Choosing the pressure for a desired mean nearest-neighbour distance in CdCuPb2O4 (P4/mmm)

At which pressure does the mean nearest-neighbour distance of CdCuPb2O4 (P4/mmm) come to 2.130 Å, within 0.002 Å? This is determined here with MACE-MPA-0 calculations carried out in MACE 0.3.16. For this question, the available settings are 0, 1.5, 3 and 6 GPa. Runs at any setting in between cannot be made.

The search begins at 0 GPa, where the result is 2.135 Å.

So far the value is too high. Since pressure usually brings the atoms closer together, the next setting should lie on the side that corrects this, and 1.5 GPa was chosen. It gave 2.127 Å.

Between the neighbouring settings 0 GPa and 1.5 GPa, the result passes through the target of 2.130 Å, but neither setting itself lies within the tolerance. A straight line between their results suggests the target would be reached at about 0.9 GPa. The closest actual result is that of 1.5 GPa, namely 2.127 Å.